Selecting from crystals of space group R-3 by maximum atomic spin moment

LDA calculations in VASP, one candidate at a time, are used to find which of 10 crystals of space group R-3 reaches a maximum atomic spin moment of 1.832 μB within 0.100 μB. Earlier calculations give the mean nearest-neighbour distance of each candidate:

```
candidate  mean nearest-neighbour distance (Å)
VAuC2O6                                  1.469
AuRuC2O6                                 1.471
FeAuC2O6                                 1.467
FeCoC2O6                                 1.442
Cr2Se3                                   2.451
Cr2S3                                    2.302
MnAuC2O6                                 1.469
VOF                                      1.942
CoNiC2O6                                 1.435
CuSnO3                                   2.018
```

Earlier results show that crystals of space group R-3 with a larger mean nearest-neighbour distance mostly have a smaller maximum atomic spin moment. The selection follows this trend.

The calculation begins with CoNiC2O6 and yields 2.556 μB. The result exceeds the target. Next is AuRuC2O6, with a larger mean nearest-neighbour distance of 1.471 Å, which yields 0.610 μB. Too low. A smaller mean nearest-neighbour distance is needed, so FeCoC2O6 (mean nearest-neighbour distance 1.442 Å) is calculated, giving 3.630 μB. Too high. A larger mean nearest-neighbour distance is needed, so VAuC2O6 (mean nearest-neighbour distance 1.469 Å) is calculated, giving 1.802 μB. This is the crystal sought, found after four runs.